Aim: among 12 crystals of the Cu3Au type, find one with a Fermi velocity of 2.77 ×10⁵ m/s, within 0.40 ×10⁵ m/s. Candidates are calculated one by one with PBE in CP2K. Before these calculations, each structure was relaxed with PBEsol. The table gives the known mean atomic mass of each candidate.

\begin{tabular}{lr}
\hline
candidate & mean atomic mass (u) \\
\hline
Ni3Si & 51.0 \\
MnNi3 & 57.8 \\
Ag3Au & 130.1 \\
MgAg3 & 87.0 \\
InAg3 & 109.6 \\
NiCu3 & 62.3 \\
NiAg3 & 95.6 \\
Cd3Pd & 110.9 \\
YIn3 & 108.3 \\
AlNi3 & 50.8 \\
MgPd3 & 85.9 \\
FePd3 & 93.8 \\
\hline
\end{tabular}

Guide for the search: in crystals of the Cu3Au type, earlier results pair a higher mean atomic mass mostly with a higher Fermi velocity.

First run on FePd3: 3.27 ×10⁵ m/s.

A lower mean atomic mass should lower the result. Candidate MgAg3 (87.0 u) gives 12.45 ×10⁵ m/s.

Contrary to the expected trend, MgAg3 ends up further from the target. The mean atomic mass does not account for everything. A lower mean atomic mass should lower the result. Candidate Ni3Si (51.0 u) gives 1.66 ×10⁵ m/s.

A straight line through the last two results puts the target at a mean atomic mass of about 54.7 u. Nearest among those left: MnNi3 (57.8 u), giving 2.65 ×10⁵ m/s.

This crystal is the one sought. Search complete.